Picking one of the crystals that contain gallium by its formation energy

Which of 16 crystals that contain gallium has a formation energy of -1.88 eV/atom, within 0.08 eV/atom? We calculate the formation energy with PBE in SIESTA, one candidate at a time. For each candidate, the volume per atom is already known from earlier calculations. The values are collected in the following table.

```
candidate	structure	volume per atom (Å³)
GaInP2	R-3m	19.574
GaSi	I-4m2	17.413
ScGaO3	Pnma	10.483
Sc5GaN6	C2/m	11.306
LiGaO2	P3m1	11.412
Mg2GaTl	F-43m	23.839
GaInTe2	I222	31.252
GaInP2	Amm2	24.043
Ga4As3N	Cmmm	17.757
Ga3InN4	P-43m	12.971
Ga4As3P	I-42m	23.414
GaInSb2	P3m1	33.729
TiGaRu2	P4/mmm	14.282
Al2Ga2Sb3N	Pm	25.047
Ga2SbP	P3m1	25.790
Hf4ZnAl4Ga2Ag	P-1	17.345
```

For crystals that contain gallium, earlier results point to a simple trend: the volume per atom and the formation energy tend to rise together, so a larger volume per atom mostly means a higher formation energy. That trend guides our choice.

We begin with Ga3InN4, which gives -0.40 eV/atom.

That is too high, so next we take a crystal with a smaller volume per atom: ScGaO3, whose volume per atom is 10.483 Å³. It gives -2.67 eV/atom.

Drawing a straight line through the last two results, we expect the target near a volume per atom of 11.349 Å³. The closest remaining candidate is Sc5GaN6, at 11.306 Å³, which gives -1.83 eV/atom.

This is the crystal we were looking for.